This search goes through 12 crystals with the rock-salt structure to find one with a linear thermal expansion coefficient at 300 K of 11.93 ×10⁻⁶/K, within 1.00 ×10⁻⁶/K. The linear thermal expansion coefficient at 300 K is calculated with PBEsol in VASP 6.6.1, one candidate at a time.

From earlier calculations we already know the bulk modulus of each candidate. The table lists them.

| candidate | bulk modulus (GPa) |
|---|---|
| CsF | 26.1 |
| TlBr | 21.0 |
| InP | 85.7 |
| TiB | 184.3 |
| CaTe | 40.6 |
| TiC | 266.6 |
| GaP | 99.2 |
| NiS | 157.6 |
| HfC | 255.7 |
| CaO | 115.9 |
| VC | 329.0 |
| KBr | 15.5 |

Since earlier results for crystals with the rock-salt structure show that a higher bulk modulus mostly comes with a smaller linear thermal expansion coefficient at 300 K, the bulk modulus gives us a hint about where to look.

As a first try, InP gives 16.18 ×10⁻⁶/K. That is too high, so next is a crystal with a higher bulk modulus: CaO, at 115.9 GPa. It gives 11.83 ×10⁻⁶/K. Here we have found the crystal we wanted, after two runs.